**Finding the strain along [111] under uniaxial stress that gives Ni2CuSn (Heusler) a target Fermi velocity**

This search asks at which strain along [111] under uniaxial stress the Fermi velocity of Ni2CuSn (Heusler) reaches 6.071 ×10⁵ m/s, within 0.004 ×10⁵ m/s. PBE calculations in VASP 6.6.1 answer it. For this question, the data set offers runs at -2.4, -1.2, 0, +1.2 and +2.4 % and nowhere else.

Starting at 0 %, the calculation gives 6.061 ×10⁵ m/s.

Since the value is too low and one run gives no direction, the next run goes to -1.2 %. It returns 6.071 ×10⁵ m/s. With this result inside the tolerance, the search is complete.